**Finding the biaxial strain in the (001) plane at which AlAs (zinc blende) reaches a target in-plane stress**

The question here is at which biaxial strain in the (001) plane the in-plane stress of AlAs (zinc blende) reaches −1.67 GPa, within 0.20 GPa. Calculations with PBEsol in VASP are used to answer it. Within this work, runs are possible at -1.5, -0.75, +0.75 and +1.5 % and at no other settings.

The first run, at +0.75 %, gives 0.79 GPa. It is known that more stretching needs more tensile stress. With the present value too high, the next run therefore uses −1.5 %, which yields −1.69 GPa. The tolerance is satisfied at this point, which concludes the search.